## Screening of crystals of four elements for a target shear modulus

Which of 10 crystals of four elements has a shear modulus of 32.07 GPa, within 5.00 GPa? The shear modulus is calculated with PET-OMat-S in UPET, one candidate at a time. For each candidate, the volume per atom from earlier calculations is given in the table below.

| candidate | volume per atom (Å³) |
|---|---|
| Zr2HfCN2 (P-3m1) | 12.33 |
| Li2MnAlO4 (Pmn2_1) | 10.76 |
| ZnSiSbAs (I2_12_12_1) | 25.21 |
| TmFe2SiGe (I4mm) | 15.18 |
| NbCoNiIr (Pmmm) | 13.35 |
| Li2TaPO6 (R3) | 9.09 |
| AlB3P2N2 (P3m1) | 10.08 |
| Hf2W2CN3 (P-6m2) | 11.23 |
| Al6GaSb2As5 (R3m) | 25.42 |
| NiPt2IrSi4 (Pm) | 14.38 |

Earlier results for crystals of four elements show that a larger volume per atom mostly goes with a lower shear modulus. This is used to guide the choice of candidates.

A first calculation is made for TmFe2SiGe, giving 65.74 GPa. Too high a value calls for a larger volume per atom, and ZnSiSbAs, with 25.21 Å³, is calculated next, yielding 34.67 GPa. This crystal is accordingly taken as the one that was looked for, and no further crystals are examined.